**Locating a required density among crystals of space group P2/m**

Calculations with PET-OMAD-S in UPET are used to find which of 12 crystals of space group P2/m has a density of 6.02 g/cm³ to within 0.30 g/cm³, treating one candidate at a time. For all candidates, the mean atomic mass is available beforehand, as listed below.

\begin{tabular}{lr}
\hline
candidate & mean atomic mass (u) \\
\hline
HfTa2NbC4 & 85.2 \\
Al6Cu2Ag & 44.1 \\
Al3Cu2Ag & 52.7 \\
CuAu3Sn4 & 141.2 \\
ZrTi7N8 & 33.6 \\
Co2CuPtO4 & 55.1 \\
Ti3TaNb2C6 & 48.5 \\
TaW & 182.4 \\
ZrTa7C8 & 90.9 \\
Ag3PdSn4 & 113.1 \\
Ti2SiGe & 49.1 \\
TiNb2Re & 105.0 \\
\hline
\end{tabular}

The choice of the next candidate is guided by earlier results for crystals of space group P2/m, in which a higher mean atomic mass is mostly accompanied by a higher density. The first candidate is CuAu3Sn4, with a calculated density of 10.92 g/cm³. To bring the result down, a candidate with a lower mean atomic mass is needed. The next calculation is for HfTa2NbC4, with a mean atomic mass of 85.2 u, and gives 12.59 g/cm³. With HfTa2NbC4, the search moved away from the target rather than toward it, in contradiction to the rule of thumb. Evidently more than the mean atomic mass is involved. The search is carried on from here. To bring the result down, a candidate with a lower mean atomic mass is needed. The next calculation is for ZrTi7N8, with a mean atomic mass of 33.6 u, and gives 5.82 g/cm³. This satisfies the tolerance, so the crystal is the one sought. The search required three runs in total.